The question here is which of 10 crystals of three elements has a minimum direct gap of 5.22 eV, within 0.20 eV. The minimum direct gap was calculated with HSE06@PBE in GPAW 26.7.0, for one candidate at a time. The geometries entering these calculations come from a prior relaxation with rev-vdW-DF2. We list below the mean atomic mass of all candidates, which is known beforehand.

```
candidate	mean atomic mass (u)
SrIBr (P3m1)	98.1
W3MoSe8 (Pmm2)	106.6
Sb2Te2Se (R3m)	115.5
PdSe2O5 (C2/c)	43.0
WMoO6 (Pmc2_1)	47.0
Zn2GeS3 (P3m1)	49.9
Mo4Se7S (Pm)	80.7
SnSO4 (Pnma)	35.8
Sb2TeO2 (R3m)	80.6
Zn2SnTe3 (P3m1)	105.4
```

For crystals of three elements, earlier results indicate that the minimum direct gap is mostly smaller where the mean atomic mass is higher. The choice of candidates follows this trend. Starting with Zn2SnTe3, we obtain a minimum direct gap of 1.55 eV. The result falls short of the target, which points to a crystal with a lower mean atomic mass. For SnSO4, with 35.8 u, the value is 5.31 eV. The search is complete: this is the crystal being looked for.